For AlP (wurtzite), we seek the share of P replaced by As at which the volume per atom equals 23.1 Å³ within 0.1 Å³, using PBE calculations in VASP. For reference, the available settings are 0, 16.7, 66.7, 83.3 and 100 %, and no others.

A first run is made at 16.7 %. The result is 21.3 Å³.

The value is below the target, and a single run cannot tell the direction, so we try 66.7 % next. The result is 22.6 Å³.

A straight line through the last two runs reaches the target at about 86 %. The nearest available setting is 83.3 %, which gives 23.1 Å³.

This lies within the tolerance, so the search ends after three runs.